Biaxial strain in the (10-10) plane required for a target minimum direct gap of AlN (wurtzite)

Calculations with HSE06@PBE in GPAW determine the biaxial strain in the (10-10) plane at which the minimum direct gap of AlN (wurtzite) comes to 5.122 eV, within 0.020 eV. The crystal structures were relaxed beforehand with PBEsol. The choice of setting is restricted to 0, +1, +2 and +3 %.

The search begins at 0 %, giving 5.539 eV.

Since the first run, at an extreme setting, came out too high, only the settings on one side remain. Setting +1 % follows and gives 5.443 eV.

Moving further in the same direction, a run at +3 % gives 5.111 eV.

The result is within the tolerance, so the search stops here, after three runs.

The following table collects each run described, in chronological order.

```
strain (%)	minimum direct gap (eV)
0	5.539
1	5.443
3	5.111
```